For WSe2 (P6_3/mmc) we ask which strain along [0001] under uniaxial stress gives a band gap of 0.709 eV within 0.008 eV. The answer comes from a series of LDA (VWN) calculations carried out in FLEUR MaX-R8.1. Before these calculations, the structures had been relaxed with PBE+D3(BJ), which is not the method used for the values here. Only -3.6, -2.4, -1.2 and 0 % can be chosen as settings for a run.

We begin with 0 %, which gives 0.819 eV.

The first run used a setting at one end of the range, and its value came out too high. That leaves only settings on one side, so the next run uses −2.4 %, which gives 0.705 eV.

That is close enough. The setting we were looking for is −2.4 %, with 0.705 eV, found in two runs.

An interpolation between the runs puts exactly 0.709 eV at roughly −2.32 %.